### Locating a wanted elastic constant C44 among crystals that contain oxygen

The task is to find, among 8 crystals that contain oxygen, the one with an elastic constant C44 of 64.8 GPa within 2.0 GPa. Calculations with MACE-MPA-0 in MACE treat the candidates one by one. The following table gives the volume per atom of each candidate from earlier calculations.

\begin{tabular}{lrr}
\hline
candidate & structure & volume per atom (Å³) \\
\hline
Sr3VMoO7 & I4mm & 13.7 \\
BaO2 & I4/mmm & 17.4 \\
Sr2ScRuO6 & Fm-3m & 13.2 \\
PbTiO3 & cubic perovskite & 12.6 \\
Sr2TiGeO6 & Fm-3m & 11.8 \\
Na2SrSnO4 & P-6m2 & 16.6 \\
LaScRu2O6 & R3 & 12.4 \\
ZnPbBi2O6 & R3 & 14.7 \\
\hline
\end{tabular}

For crystals that contain oxygen, earlier results link a larger volume per atom to a lower elastic constant C44 in most cases. The choice of the next candidate follows this trend. A calculation for Sr2TiGeO6, the first candidate, gives an elastic constant C44 of 123.2 GPa. Too high. A candidate with a larger volume per atom follows, namely ZnPbBi2O6 at 14.7 Å³, and yields 22.1 GPa. A straight line through the last two results reaches the target at a volume per atom near 13.5 Å³. Nearest among those left is Sr3VMoO7 (13.7 Å³), with a result of 56.0 GPa. By a linear estimate, the target corresponds to a volume per atom of about 13.4 Å³. Of the candidates left, Sr2ScRuO6 with 13.2 Å³ comes closest and returns 64.7 GPa. After four runs, Sr2ScRuO6 reaches the target with a value of 64.7 GPa.